The question for NiAs (NiAs type) is at which biaxial strain in the (0001) plane its density reaches 7.83 g/cm³, within 0.02 g/cm³. We answer it with PBEsol calculations in the unnamed plane-wave code. The available settings are -2, -1, 0, +1 and +2 %, and any answer must come from this list.

Our first calculation was done at 0 %. It gives 8.00 g/cm³.

Our current value was too high. Physics helps here: stretching a crystal usually lowers its density. That fixes the side of the next setting, +2 %, and the run there gave 7.83 g/cm³.

The value is within the tolerance, and we stopped the search at this point, after two runs in total.